The volume per atom of ZrSiS4 (I4_1/amd) should reach 20.561 Å³ within 0.040 Å³. The pressure is varied to find the point. Method: HSE06, program: VASP. The choice is limited to 0, 1, 2 and 4 GPa. Runs at other settings are not possible.

Starting point: 0 GPa. Result: 21.043 Å³. The result is too high. From physics, pressure lowers the volume per atom. That points to 1 GPa as the next setting. 1 GPa gives 20.802 Å³. By a straight line through the last two results, the target lies near 2.0 GPa. 2 GPa is the closest setting available. It yields 20.578 Å³. This lies within the tolerance. The search ends.